Identifying a crystal with a chosen estimated Vickers hardness among crystals of three elements

We search 14 crystals of three elements for one with an estimated Vickers hardness of 10.5 GPa to within 0.7 GPa, computing each candidate in turn with PET-OMat-S in UPET.

Previous calculations provide the following values of bulk modulus for the candidates:

```
candidate  structure  bulk modulus (GPa)
Ga3In4N7         R3m               132.6
Al6As5P         P3m1                69.6
Al4PN3          P3m1               142.2
Al3Ga4Sb7        R3m                47.1
AlB3As4         Amm2               102.6
Ga7Sb4P3         R3m                52.8
Al4GaP5          R3m                80.7
Si2Ge3Sn3       Fmm2                50.9
Si4SnC5           Cm               184.4
B4AsP3         I-42m               142.5
Ga4SbAs3        Amm2                53.6
AlIn2Sb3        P3m1                39.0
GaIn4P5          R3m                60.2
In3Sb2P         P3m1                41.3
```

Guided by earlier results for crystals of three elements, in which the estimated Vickers hardness is mostly higher where the bulk modulus is higher, the search proceeds accordingly.

We start with Si2Ge3Sn3, which gives 5.1 GPa.

This is too low, so a crystal with a higher bulk modulus follows: Al4GaP5, with 80.7 GPa. It gives 7.3 GPa.

A straight line through the last two results puts the target at a bulk modulus of about 124.0 GPa. Of the remaining candidates, Ga3In4N7 comes nearest (132.6 GPa) and gives 10.2 GPa.

The search concludes with this crystal, which matches the target.